Here we're looking for the biaxial strain in the (110) plane that gives Al2CdS4 (I-4) a band gap of 3.304 eV, within 0.010 eV. The calculations are done with rSCAN in VASP 6.6.1. Before any of this, the crystal structures were relaxed using PBEsol. We can only run it at -1, 0, +1 and +2 %, so those are the settings to pick from.

First try: 0 %, which gives 3.509 eV.

That's too high, and from one run we can't tell which way to go, so we try +2 %. It gives 3.301 eV.

That's within the tolerance of the target, so we can stop here.

To hit 3.304 eV exactly, interpolation between the runs suggests about +1.97 %.